There are 9 crystals of space group Cmcm to choose from. We want one with a band gap of 1.14 eV, give or take 0.05 eV. Each candidate is calculated in turn with LDA in GPAW 26.7.0. A separate method, PBE, was used earlier to relax the crystal structures.

Here are the candidates with their mean atomic mass, which is already known.

```
candidate,mean atomic mass (u)
NaLiH4Cl2O2,13.69
HgIrO3,88.16
SrSi,57.85
SrZnTeO,74.15
LiZrCuS3,42.98
Ta3N5,76.61
ZrCuAgS3,59.80
Ba4BiAs,138.87
SrPb,147.41
```

The choice follows a trend seen in earlier results for crystals of space group Cmcm. In these crystals, the band gap mostly falls as the mean atomic mass rises. A higher mean atomic mass usually means a smaller band gap. We start with NaLiH4Cl2O2. The result is 4.76 eV. To bring the value down, we need a higher mean atomic mass. HgIrO3 has 88.16 u and gives 0.00 eV. A straight line through the last two results puts the target at a mean atomic mass of about 70.32 u. Of the crystals left, SrZnTeO comes closest, at 74.15 u. It gives 1.18 eV. This crystal is the one that was sought, and the search stops.